Target: a formation energy of −1.3020 eV/atom within 0.0500 eV/atom, among 12 crystals of space group P-3m1. Each candidate was calculated individually with PBE using VASP 6.6.1. Each candidate is listed below with its mean atomic mass, which was available before the search.

| candidate | mean atomic mass (u) |
|---|---|
| Cs2GaAgCl6 | 65.61 |
| Ti4Mo2BN | 51.02 |
| LiAg2 | 74.23 |
| ZnPtSe2 | 104.60 |
| Li2CeAs2 | 60.77 |
| Fe3Co4Ni2Sn3 | 73.07 |
| Mn3HgTe4 | 109.48 |
| Sn3SeS2 | 83.20 |
| Ti3Al2W3C4 | 66.43 |
| NaCoO2 | 28.48 |
| LiAgSi2B2 | 32.10 |
| Sc5TiN6 | 29.72 |

Among crystals of space group P-3m1, a higher mean atomic mass has mostly gone with a higher formation energy in earlier results, and the selection was made accordingly.

For Mn3HgTe4, the first candidate, the calculated formation energy is −0.1128 eV/atom. Since the value exceeds the target, Li2CeAs2 was taken next because of its lower mean atomic mass of 60.77 u. The result is −0.9923 eV/atom. Connecting the last two results by a straight line gives a mean atomic mass of about 43.62 u for the target. The next candidate, Ti4Mo2BN (51.02 u), gives −0.4259 eV/atom. Ti4Mo2BN moved the result away from the target. The mean atomic mass thus does not fully govern the outcome, and the search was continued. To lower the result, a candidate with a lower mean atomic mass was selected: NaCoO2, with 28.48 u. It gives −1.2827 eV/atom. With this result within the tolerance, the search is complete. It required four runs.